Among 10 crystals of space group R-3m, which reaches a volume per atom of 14.3 Å³ to within 0.8 Å³? Calculations with VASP at the PBE level, one crystal at a time, decide it. Each candidate with its known mean atomic mass:

| candidate | mean atomic mass (u) |
|---|---|
| NiCu5 | 62.7 |
| Hf4TiC5 | 82.2 |
| Dy4Cr3Si6 | 75.0 |
| Pr2Mn15Ga2 | 65.5 |
| PtPbBr6 | 110.2 |
| Pb2TeS | 143.5 |
| ZrHf4C5 | 86.5 |
| LuCo3Pt2Sb | 123.4 |
| SiGe5N8 | 35.9 |
| Fe6AgGe4 | 66.7 |

Following earlier results for crystals of space group R-3m, in which a higher mean atomic mass mostly came with a larger volume per atom, the choice is made accordingly.

1. We start with SiGe5N8, which gives 9.9 Å³.
2. Too low. Next is NiCu5, with the higher mean atomic mass of 62.7 u, giving 14.1 Å³.

The result is within tolerance, so this is the crystal sought, and the search ends after two runs.